This search goes through 10 crystals that contain oxygen, one at a time, until one shows a formation energy of -1.46 eV/atom within 0.04 eV/atom. Method: PBE+D3(BJ) in SIESTA. Known mean atomic mass of each candidate:

| candidate | mean atomic mass (u) |
|---|---|
| ZnO (wurtzite) | 40.7 |
| CaCdSi2O6 (C2/c) | 30.5 |
| Li2SO4 (P2_1/c) | 15.7 |
| MgSn3O4 (Cm) | 55.6 |
| CsRbAs2O4 (Pmc2_1) | 54.0 |
| Cs2AgAuO2 (Fmmm) | 100.4 |
| Sr2InSbO6 (P4/mmm) | 50.8 |
| MgZnGe2O6 (R3) | 33.1 |
| Na2BeSiO4 (Pc) | 18.4 |
| MgZn6O7 (Imm2) | 37.8 |

In crystals that contain oxygen, mean atomic mass is a useful guide, since earlier results mostly pair a higher mean atomic mass with a higher formation energy.

MgZnGe2O6 is calculated first and gives -1.86 eV/atom. Since the value is too low, Sr2InSbO6 is tried next for its higher mean atomic mass of 50.8 u. It gives -2.09 eV/atom. Against the rule of thumb, Sr2InSbO6 moved the result away from the target. So the mean atomic mass is not the only factor. Searching on. Since the value is too low, Cs2AgAuO2 is tried next for its higher mean atomic mass of 100.4 u. It gives -0.89 eV/atom. That is too high, so the next candidate should have a lower mean atomic mass: MgSn3O4, with 55.6 u, which gives -1.46 eV/atom. The search ends here, with this crystal as the answer.